Which of 10 films with (100) faces that contain phosphorus has an electron affinity of 4.609 eV, within 0.050 eV? The electron affinity is calculated for one candidate at a time with PBE in GPAW 26.7.0.

Each candidate's band gap is known from earlier calculations. The values are:

```
candidate        crystal structure    film  band gap (eV)
Na3PSe4(100)               P-42_1c  11.1 Å            1.5
In3Sb2P(100)                 I-4m2   4.5 Å            0.7
Al3B2P5(100)                  Imm2   3.6 Å            1.4
Al3AsP2(100)                 I-4m2   5.9 Å            0.4
Al5P4N(100)                   Imm2   5.6 Å            0.5
VPO4(100)                      I-4   7.9 Å            0.5
AlGa2As2P(100)                Imm2   8.0 Å            1.2
Al2Ga3AsP4(100)               Imm2   5.9 Å            0.5
AlIn2AsP2(100)                Imm2   6.2 Å            0.7
Al2InAs2P(100)                Imm2   8.2 Å            1.2
```

Earlier results for films with (100) faces that contain phosphorus show that those with a larger band gap mostly have a smaller electron affinity. This rule guides the choice of the next candidate.

1. The first candidate is Al3AsP2(100). Its electron affinity comes out as 5.108 eV.
2. The value exceeds the target, so a crystal with a larger band gap comes next. For AlIn2AsP2(100), with 0.7 eV, the result is 4.644 eV.

This crystal meets the target of 4.609 eV within the tolerance. The search ends here, after two runs.